For SnO (Pmn2_1), we seek the number of layers at which the band gap equals 3.313 eV within 0.050 eV, using HSE06@PBE calculations in GPAW 26.7.0. These calculations start from structures that had already been relaxed with PBE+D3(BJ). For reference, the available settings are 1, 2, 3 and 4 layers, and no others.

We begin at 2 layers, which gives 2.823 eV. With the value too low and only one point so far, we add a run at 3 layers, which gives 2.458 eV. The value moved away from the target. We therefore turn to 1 layer, on the other side, which gives 3.345 eV. The result meets the target within the tolerance, which ends the search after three runs.